At which biaxial strain in its plane does the band gap of AlPN2 (single layer) come to 2.890 eV, within 0.020 eV? We answer this with HSE06 calculations in VASP 6.6.1. The geometries come from an earlier relaxation with PBE. We can only run the calculation at -0.8, 0, +0.8 and +1.6 %.

We start at 0 %, which gives 2.750 eV. The result is too low, and with just one run the direction is unclear. We therefore try +0.8 %, which gives 2.598 eV. A straight line through the last two runs reaches the target at about −0.74 %. The nearest available setting is −0.8 %, which gives 2.881 eV. This meets the target of 2.890 eV within the tolerance, so no further runs are needed.

To keep things easy to follow, all runs are collected below in the order they were done.

| strain (%) | band gap (eV) |
|---|---|
| 0 | 2.750 |
| 0.8 | 2.598 |
| −0.8 | 2.881 |